Candidates from 14 crystals that contain oxygen are calculated one by one with LDA in VASP 6.6.1 until one has a mean nearest-neighbour distance of 2.0342 Å within 0.0200 Å.

The mean atomic mass of each candidate is already known:

<table>
<tr><th>candidate</th><th>mean atomic mass (u)</th></tr>
<tr><td>LaYAl2O6 (R32)</td><td>38</td></tr>
<tr><td>Si3SnO8 (C2/m)</td><td>28</td></tr>
<tr><td>Ba4ZrPb3O12 (Im-3m)</td><td>73</td></tr>
<tr><td>KAlRu2O6 (Imm2)</td><td>36</td></tr>
<tr><td>MgZn2O3 (Cm)</td><td>34</td></tr>
<tr><td>ZrWO5 (Cc)</td><td>51</td></tr>
<tr><td>Y2Si3O9 (P6_3/mcm)</td><td>29</td></tr>
<tr><td>LuTaO4 (Cmc2_1)</td><td>70</td></tr>
<tr><td>SrHfFe2O6 (P4/mmm)</td><td>47</td></tr>
<tr><td>ZnSnO2 (P4mm)</td><td>54</td></tr>
<tr><td>CsYO2 (P4mm)</td><td>63</td></tr>
<tr><td>NaLaTi2O6 (P4/mmm)</td><td>35</td></tr>
<tr><td>TiPbSeO2 (P4/mmm)</td><td>73</td></tr>
<tr><td>SiO2 (P3_221)</td><td>20</td></tr>
</table>

Among crystals that contain oxygen, a higher mean atomic mass has mostly gone with a larger mean nearest-neighbour distance in earlier results. The choice is guided by this.

We start with Ba4ZrPb3O12, whose mean nearest-neighbour distance comes out as 2.2713 Å. Being too high, the result calls for a lower mean atomic mass. ZnSnO2, with 54 u, gives 2.0339 Å. This is the crystal sought, and the search ends.